This search looks for the share of Cd replaced by Zn that brings the linear thermal expansion coefficient at 300 K of CdTe (zinc blende) to 7.6 ×10⁻⁶/K within 0.1 ×10⁻⁶/K, using Quantum ESPRESSO with PBEsol. Calculations are possible at 0, 25, 50, 75 and 100 %, and at no other settings.

We start at 0 % and get 5.1 ×10⁻⁶/K. With the first run at the end of the range already too low, every remaining candidate lies on one side. The workflow picks 50 % and obtains 6.7 ×10⁻⁶/K. The last two results, joined by a straight line, point to about 78 %. Running at the nearest available setting, 75 %, gives 7.6 ×10⁻⁶/K. That is close enough to 7.6 ×10⁻⁶/K, and the search ends after three runs.